The aim is to find the biaxial strain in the (001) plane at which the band gap of W4Se3S5 (Pm) reaches 0.816 eV, within 0.020 eV. This is determined by calculations with LDA in VASP. Prior to these calculations, all structures were relaxed with r2SCAN+D3(BJ). The set of admissible settings is restricted to 0, +1, +2 and +3 %.

The search begins at 0 %, where the result is 0.890 eV. With the first run placed at the limit of the range and its value above the target, the choice of direction is fixed. The workflow proceeds to +1 %, for which the result is 0.802 eV. As this lies within the tolerance, the search terminates here.